Among 8 crystals that contain tin, we look for one that reaches a Debye temperature of 213 K, within 10 K, calculating each candidate with r2SCAN in the unnamed code. The following table shows the mean atomic mass, known in advance for every candidate.

| candidate | structure | mean atomic mass (u) |
|---|---|---|
| V6SiSn | Pm-3 | 57 |
| SiGe4Sn3 | P-43m | 84 |
| GeSnPb4 | P3m1 | 170 |
| Sr4GeSnO8 | C2/m | 48 |
| Si9Ge2Sn | Fmm2 | 43 |
| Ge2SnO6 | C2 | 40 |
| RbKSn2O3 | R-3m | 59 |
| Li8SnO6 | P6_3cm | 18 |

Among crystals that contain tin, a higher mean atomic mass mostly goes with a lower Debye temperature, as earlier results show. The search uses this to choose its candidates.

The search starts with Sr4GeSnO8, whose Debye temperature comes out as 502 K. A higher mean atomic mass should bring the value down, so we try GeSnPb4 (170 u) and find 138 K. Too low, so we pick a crystal with a lower mean atomic mass, namely SiGe4Sn3 at 84 u. It yields 308 K. The search ends here without a match. The results so far, together with the rule that guides the search, place the wanted crystal at a mean atomic mass between 84 u and 170 u, but none of the untried candidates falls in that range. The closest result is that of GeSnPb4, at 138 K.